### Searching crystals that contain nitrogen for a given band gap

Using LDA in CP2K, I calculate the band gap of one candidate at a time until one of 8 crystals that contain nitrogen reaches 0.829 eV, within 0.100 eV. The crystal structures used here had already been relaxed with PBEsol. The mean atomic mass of each candidate is already known and is listed below.

| candidate | structure | mean atomic mass (u) |
|---|---|---|
| Y2Sc4GaInN8 | Fmm2 | 40.89 |
| GaAsN2 | P-4m2 | 43.16 |
| ScAlGaInN4 | P2/m | 39.06 |
| Mg2SiGeN4 | Pc | 25.67 |
| LaFe2AsN | Cmcm | 67.91 |
| Ge2SnN4 | Imma | 45.71 |
| NaN3 | C2/m | 16.25 |
| YScN2 | Cm | 40.47 |

Within crystals that contain nitrogen, the earlier data show that a higher mean atomic mass usually means a smaller band gap. This guides which crystal I look at next.

I begin the search with LaFe2AsN and obtain a band gap of 0.000 eV. The result lies below the target. Next I take Ge2SnN4, with a lower mean atomic mass of 45.71 u, and obtain 0.856 eV. That matches the target of 0.829 eV, and I stop after two runs.